The task is to find, among 11 crystals that contain tin, one with a volume per atom of 30.0 Å³ within 0.9 Å³. Each candidate is calculated in turn with r2SCAN in GPAW. The table gives the known mean atomic mass of the candidates:

| candidate | mean atomic mass (u) |
|---|---|
| GeSnN2 (Ima2) | 55 |
| Sn3Te2Se (P-3m1) | 115 |
| ZnCuSn2O6 (R3) | 46 |
| MgSnSb2 (R3m) | 97 |
| SrSnPb2 (P4/mmm) | 155 |
| KSnSb (P6_3mc) | 93 |
| Na2AuSn (F-43m) | 90 |
| GeSn4C3 (P-4m2) | 73 |
| ZnSnSe2 (P4/mmm) | 86 |
| BaFe2SnO6 (P4/mmm) | 46 |
| BaSnB2O6 (R-3) | 37 |

To choose the next candidate, use the trend seen earlier for crystals that contain tin: those with a higher mean atomic mass mostly have a larger volume per atom.

The search begins with GeSnN2, which gives 13.9 Å³. To bring the value up, Sn3Te2Se is taken next, since its mean atomic mass is higher (115 u). The result is 30.4 Å³. Here the crystal meets the target of 30.0 Å³, and no further candidates need checking.